**CeO2 (fluorite): adjusting share of Ce replaced by Zr to reach a chosen lattice parameter a**

Task for CeO2 (fluorite): tune the share of Ce replaced by Zr until the lattice parameter a hits 5.20 Å, within 0.02 Å. All runs use SevenNet-l3i5 in SevenNet. The only settings we can calculate are 0, 25, 75 and 100 %.

We begin with 75 %, which yields 5.23 Å. Above target, direction unknown. Second run at 100 %: 5.15 Å. The available settings offer no match. 75 % and 100 % are neighbours whose results enclose 5.20 Å, and both miss it by more than the tolerance. The nearest is 75 %, which gives 5.23 Å, and a straight line between the results crosses the target near 84 %.